**Screening of crystals of two elements for maximum zone-centre phonon frequency without LO shift**

The search seeks, among 9 crystals of two elements, one with a maximum zone-centre phonon frequency without LO shift of 307.9 cm⁻¹ to within 10.0 cm⁻¹, calculating each candidate in turn with SCAN in VASP. Earlier calculations give the following mean nearest-neighbour distances for the candidates.

```json
[
  {"candidate": "HfC (rock salt)", "mean nearest-neighbour distance (Å)": 2.307},
  {"candidate": "HgO (zinc blende)", "mean nearest-neighbour distance (Å)": 2.261},
  {"candidate": "CdS (wurtzite)", "mean nearest-neighbour distance (Å)": 2.538},
  {"candidate": "AlRu (CsCl type)", "mean nearest-neighbour distance (Å)": 2.567},
  {"candidate": "NbV (CsCl type)", "mean nearest-neighbour distance (Å)": 2.721},
  {"candidate": "BP (zinc blende)", "mean nearest-neighbour distance (Å)": 1.959},
  {"candidate": "BeSe (zinc blende)", "mean nearest-neighbour distance (Å)": 2.232},
  {"candidate": "TaN (rock salt)", "mean nearest-neighbour distance (Å)": 2.191},
  {"candidate": "NbRu (CsCl type)", "mean nearest-neighbour distance (Å)": 2.733}
]
```

For crystals of two elements, earlier results indicate that the maximum zone-centre phonon frequency without LO shift mostly falls as the mean nearest-neighbour distance rises: a larger mean nearest-neighbour distance usually means a lower maximum zone-centre phonon frequency without LO shift. This informs the selection.

Calculation begins with NbRu, whose maximum zone-centre phonon frequency without LO shift is 134.1 cm⁻¹.

To raise the result, CdS, with a smaller mean nearest-neighbour distance of 2.538 Å, is calculated next: 302.7 cm⁻¹.

This crystal is therefore the one sought, and the search ends.